Target maximum atomic spin moment: 6.95 μB, within 0.01 μB. Candidates: 10 crystals that contain gadolinium. Calculated one by one, PBEsol, the unnamed code. Each candidate already has a calculated mean nearest-neighbour distance. The values are below.

<table>
<tr><th>candidate</th><th>structure</th><th>mean nearest-neighbour distance (Å)</th></tr>
<tr><td>Gd2TiCoO6</td><td>Fm-3m</td><td>2.037</td></tr>
<tr><td>GdBi</td><td>rock salt</td><td>3.148</td></tr>
<tr><td>LaGdCuO4</td><td>I4mm</td><td>2.143</td></tr>
<tr><td>GdY5</td><td>Amm2</td><td>3.483</td></tr>
<tr><td>GdCo4Ni</td><td>Cmmm</td><td>2.447</td></tr>
<tr><td>Gd2CuO4</td><td>I4/mmm</td><td>2.116</td></tr>
<tr><td>GdSb</td><td>rock salt</td><td>3.086</td></tr>
<tr><td>Gd3GaO6</td><td>Cm</td><td>2.067</td></tr>
<tr><td>CeGdCuO4</td><td>Cmcm</td><td>2.148</td></tr>
<tr><td>GdInPt4</td><td>F-43m</td><td>2.819</td></tr>
</table>

We pick using a trend seen before in crystals that contain gadolinium. Those with a larger mean nearest-neighbour distance mostly have a larger maximum atomic spin moment. The trend is not assumed beyond crystals that contain gadolinium.

Gd3GaO6 first. Result: 6.83 μB.

Under target, so larger mean nearest-neighbour distance next. Candidate GdCo4Ni, mean nearest-neighbour distance 2.447 Å. Result: 6.79 μB.

GdCo4Ni breaks the trend. Cannot rely on mean nearest-neighbour distance alone. Search goes on. Under target, so larger mean nearest-neighbour distance next. Candidate GdSb, mean nearest-neighbour distance 3.086 Å. Result: 6.95 μB.

This is the one. We stop here.